# Searching crystals of space group Pm for a given minimum direct gap

There are 10 crystals of space group Pm to choose from, and the goal is a minimum direct gap of 1.46 eV within 0.08 eV. Candidates are calculated in turn with PW91 in GPAW. Before these calculations, the structures had been relaxed with r2SCAN.

Every candidate has a known mean atomic mass, shown in the following table.

| candidate | mean atomic mass (u) |
|---|---|
| Si5Ge6Sn | 57.9 |
| TiSn2Pb3O9 | 70.1 |
| Mg3Zn5Te8 | 88.8 |
| Hf2TiPb3O9 | 78.0 |
| Sn6Pb2Te2Se5S | 113.0 |
| Sn4Te2SeS | 105.1 |
| Si5GeN8 | 23.2 |
| Mg3Zn5O8 | 33.0 |
| Ge2Sn6Te2Se5S | 96.2 |
| Zr2TiPb3O9 | 66.4 |

Among crystals of space group Pm, a higher mean atomic mass has mostly gone with a smaller minimum direct gap in earlier results, so the next candidate is chosen accordingly.

For Hf2TiPb3O9, the first candidate, the result is 2.73 eV. Too high. The next candidate is Sn6Pb2Te2Se5S, whose mean atomic mass is higher at 113.0 u, and it gives 0.96 eV. The straight line through the two most recent results crosses the target at a mean atomic mass of about 103.1 u. Sn4Te2SeS, at 105.1 u, is the closest candidate left and gives 0.82 eV. The result for Sn4Te2SeS moved away from the target, against the rule of thumb, so the mean atomic mass is not all that matters here. The search goes on. To bring the value up, the next candidate has a lower mean atomic mass: Mg3Zn5Te8 (88.8 u). The result is 1.49 eV. That is within the tolerance, so this crystal is the one being looked for.